At which pressure does the mean nearest-neighbour distance of LaB6 (Pm-3m) reach 1.825 Å, within 0.002 Å? Calculations with r2SCAN+D3(BJ) in GPAW answer this. The possible settings are 0, 2.5, 5, 7.5 and 10 GPa. Values between them were not calculated.

The search starts at 0 GPa. This gives 1.851 Å. The result so far was too high. Since pressure usually brings the atoms closer together, the next run used 2.5 GPa. It gave 1.841 Å. By a linear estimate, the target lies at about 6.5 GPa. The run is made at 7.5 GPa, the nearest possible setting. It yields 1.824 Å. This is within the tolerance, and the search ended.